I want to find, among 13 crystals of space group Pnma, one with a volume per atom of 14.1 Å³, within 0.6 Å³. I compute the candidates one after another with PBEsol in Quantum ESPRESSO. Known beforehand is the mean atomic mass of each candidate, as listed here:

```
candidate  mean atomic mass (u)
ScAlO3                       24
NaNbO3                       33
MgH2                          9
SrRuO3                       47
La2S2O                       72
RbPbI3                      135
SrH2                         30
CaH2                         14
PbCl2                        93
PbZrO3                       69
HfPdSi                      104
CoP                          45
BaH2                         46
```

For crystals of space group Pnma, earlier results show the mean atomic mass and the volume per atom mostly rising together: a higher mean atomic mass, a larger volume per atom. I choose the candidates with this in mind.

I start with SrRuO3. Its volume per atom comes out as 11.8 Å³. The value is below the target. I move to PbZrO3, whose mean atomic mass is higher (69 u), and obtain 13.9 Å³. This is the crystal sought. The search is complete.